Among 14 crystals of space group Cm, I'm looking for one whose band gap comes to 1.33 eV, within 0.08 eV. Method: PBE+D3 in CP2K, one candidate per run. The mean atomic mass is already known for each candidate:

| candidate | mean atomic mass (u) |
|---|---|
| In2AsP | 83.88 |
| GaInO3 | 46.51 |
| Al7InSb4As2P2 | 62.66 |
| Al2InAsP2 | 50.94 |
| Ge7Sn | 78.39 |
| Bi3SbTe3SeS2 | 127.46 |
| MgZn3S4 | 43.59 |
| MgZn3O4 | 35.56 |
| AlGa2InSe6 | 75.51 |
| AlGa3AsP3 | 50.50 |
| MgZn3Se4 | 67.04 |
| LuGa3O6 | 48.01 |
| CuAg2TeS3I | 78.75 |
| MgZn3Te4 | 91.36 |

Among crystals of space group Cm, a higher mean atomic mass has mostly gone with a smaller band gap in earlier results, so the search uses that as a guide.

Candidate 1 is CuAg2TeS3I, with a band gap of 0.80 eV.

The result is below the target, so the next candidate should have a lower mean atomic mass. Al7InSb4As2P2 has 62.66 u and comes out at 0.70 eV.

Against the rule of thumb, Al7InSb4As2P2 moved away from the target. Mean atomic mass is a guide, not the whole story. We need a higher value, so we move to a lower mean atomic mass. MgZn3S4 has 43.59 u and gives 2.30 eV.

A linear estimate from the two most recent results suggests a mean atomic mass of approximately 55.15 u. The nearest remaining candidate is Al2InAsP2, with 50.94 u, which yields 1.34 eV.

This crystal fits the target of 1.33 eV. The search ends here.